**Determination of the thickness of a film with (001) faces at which TaGe2 (Fddd) attains a specified work function**

For TaGe2 (Fddd), the thickness of a film with (001) faces is to be found at which the work function equals 4.304 eV within 0.005 eV. Runs are made with PBE in SIESTA. All crystal structures had first been relaxed with PBEsol before the values were calculated. Runs are limited to the following settings: 4.4, 6.7, 8.9 and 11.1 Å.

The search is begun at 8.9 Å, where 4.289 eV is found. The value is below the target, and the direction of change is not yet known, so 4.4 Å is tried next. It gives 4.103 eV. The direction was wrong, and the setting is therefore moved to the other side, to 11.1 Å. This gives 4.302 eV. With this result inside the tolerance, the search is complete after three runs.